Calculations with PBE+D3(BJ) in SIESTA are used to find the thickness of a film with (010) faces that brings the band gap of ZnSiN2 (Pna2_1) to 2.554 eV, within 0.010 eV. Structural relaxation preceded these calculations and used PBE. Calculations are available only at the following settings: 6.3, 9.5, 12.6 and 15.8 Å.

The run at 15.8 Å comes first and gives 2.670 eV. A value that is too high at an extreme setting leaves one direction open. The search moves to 9.5 Å, which gives 2.559 eV. This is within the tolerance, which ends the search after two runs.